**Picking a crystal from films with (100) faces by its electron affinity**

Calculations with PBE in PySCF, one candidate at a time, are used to find which of 9 films with (100) faces has an electron affinity of 4.44 eV, allowing 0.10 eV.

Previous calculations supply the starting point here, namely the band gap of each candidate:

```
candidate	crystal structure	film	band gap (eV)
Pb5SeS4(100)	C2/m	6.2 Å	0.73
La2SnS5(100)	Pbam	7.9 Å	0.85
Li2CN2(100)	I4/mmm	5.6 Å	3.43
SnPb4Se5(100)	I4/mmm	8.8 Å	0.89
ZnCd2S3(100)	I-4m2	8.1 Å	1.82
AlIn2As3(100)	I-4m2	6.4 Å	0.39
Tl2CdSnTe4(100)	I-42m	4.3 Å	0.61
RbCuTe(100)	P4/nmm	7.1 Å	0.86
In3AsP2(100)	I-4m2	4.3 Å	1.65
```

Earlier results for films with (100) faces offer a useful guide: among them, a larger band gap mostly goes with a smaller electron affinity. That pattern shapes the choice of which candidate to try.

The first candidate is RbCuTe(100), and its electron affinity comes out at 2.14 eV. Since the value is below the target, the search moves to a crystal with a smaller band gap, namely AlIn2As3(100) (0.39 eV), which gives 4.50 eV. With that, the target of 4.44 eV is met within the tolerance, and the search has found its crystal after two runs.